### Pressure as a control on the change in volume per atom of VCuCl2F (P2/m)

Using r2SCAN in GPAW, we look for the pressure that brings the change in volume per atom of VCuCl2F (P2/m) to -7.3 %, allowing a tolerance of 0.3 %. Calculations are available only at the following settings: 1.5, 3, 4.5 and 6 GPa.

A first calculation at 6 GPa gives a value of -9.3 %. Starting from an end setting, the search obtained a value below the target, so only settings on the opposite side remain under consideration. Of these, 3 GPa is taken next and gives -5.4 %. A linear estimate from the last two results places the target near 4.5 GPa. We therefore run at 4.5 GPa, the closest available setting, and obtain -7.5 %. This meets the target of -7.3 % within the tolerance, which concludes the search after three runs.